Task: set the thickness of a film with (100) faces so that the minimum direct gap of MgCd2Se3 (I-4m2) is 2.2 eV, within 0.1 eV. Method: PBEsol. Program: VASP. Only the settings 4.3, 6.4, 8.6 and 10.7 Å can be computed.

At 8.6 Å, the first run gives 1.7 eV. Below the target. One point gives no direction. Second run at 10.7 Å: 1.6 eV. The value moved away from the target. So the next run goes the other way, to 6.4 Å. It gives 1.8 eV. The direction was right. The next run is at 4.3 Å, further along. Result: 2.2 eV. This matches 2.2 eV within the tolerance. The search stops after four runs.